The question in this section is which of 10 films that contain aluminium has an electron affinity of 3.5 eV, to within 0.1 eV. The electron affinity was calculated one candidate at a time with PBEsol in VASP. The geometries come from an earlier relaxation with PBE.

Values of the band gap from earlier calculations are available for all the candidates and are listed in the table.

```
candidate	crystal structure	film	band gap (eV)
AlN(10-10)	wurtzite	13.5 Å	2.66
NaAlO2(010)	Pna2_1	7.1 Å	2.94
ScAlN2(11-20)	P3m1	6.7 Å	2.24
LiAlO2(11-20)	R-3m	7.1 Å	3.26
AlGa3Sb2As2(11-20)	P3m1	10.5 Å	0.84
GaAlAs2(11-20)	R3m	10.2 Å	0.77
AlGaO3(100)	C2/m	6.0 Å	3.00
Al2SbAs(11-20)	R3m	12.7 Å	0.69
Al2Ga2SbAs3(11-20)	R3m	10.4 Å	0.60
Al2In3P5(11-20)	R3m	6.1 Å	0.70
```

Among films that contain aluminium, previous results show that the electron affinity is mostly smaller where the band gap is larger, so the choice was guided by the band gap.

I began with Al2Ga2SbAs3(11-20), which gives 4.3 eV. The value is above the target, so the next candidate has a larger band gap. This is ScAlN2(11-20) (2.24 eV), which gives 2.2 eV. The last two results give a linear estimate of about 1.22 eV for the band gap. Among those left, AlGa3Sb2As2(11-20) comes nearest at 0.84 eV, and its result is 4.0 eV. The search therefore ended without a match. On the basis of the results so far and the rule guiding the search, the crystal being sought should have a band gap between 0.84 eV and 2.24 eV, yet none of the untried candidates falls within that range. The closest result was that of AlGa3Sb2As2(11-20), at 4.0 eV.